The pressure at which the density of AgHgIBr (P3m1) equals 7.998 g/cm³ within 0.070 g/cm³ is sought. Calculations are carried out with PBE+D3(BJ) in VASP. Only the settings 0, 1.5, 3 and 6 GPa are available for runs.

The search is started at 0 GPa, where 7.231 g/cm³ is found.

Because pressure raises the density and the current value is too low, 1.5 GPa is chosen for the next run. It yields 7.691 g/cm³.

A linear estimate places the target at about 2.5 GPa. Since 3 GPa is the nearest setting available, the next run is made there, with a result of 8.044 g/cm³.

The search therefore ends, the target of 7.998 g/cm³ having been reached within the tolerance after three runs.